Which of 12 crystals that contain caesium has a maximum zone-centre phonon frequency without LO shift of 139.0 cm⁻¹, within 10.0 cm⁻¹? Candidates are calculated one at a time with PBEsol using GPAW 26.7.0. Each candidate has a known mean nearest-neighbour distance from previous calculations. The table shows these values.

| candidate | structure | mean nearest-neighbour distance (Å) |
|---|---|---|
| CsLaTe2 | R-3m | 3.36 |
| CsBrO3 | R3m | 1.99 |
| CsCd4P3 | P4/mmm | 2.77 |
| CsKCdSe2 | P-4m2 | 3.00 |
| CsRbTeI6 | F-43m | 3.19 |
| Cs3AgGe4 | Pmmn | 2.94 |
| Cs2NaNiF6 | Fm-3m | 2.18 |
| CsInSe2 | I4/mcm | 2.85 |
| Cs2SnI6 | Fm-3m | 3.14 |
| Cs2SnPbCl6 | P4/mmm | 2.99 |
| CsRbHfI6 | F-43m | 3.10 |
| CsSr2AsCl2 | P-6m2 | 3.17 |

Among crystals that contain caesium, a larger mean nearest-neighbour distance usually goes with a lower maximum zone-centre phonon frequency without LO shift. The search uses this to pick the next candidate. Candidate one is CsRbTeI6. Its calculated maximum zone-centre phonon frequency without LO shift is 164.0 cm⁻¹. The value is too high. The next crystal, CsLaTe2, has a larger mean nearest-neighbour distance of 3.36 Å. The result is 139.7 cm⁻¹. This crystal meets the target. No further candidates were checked.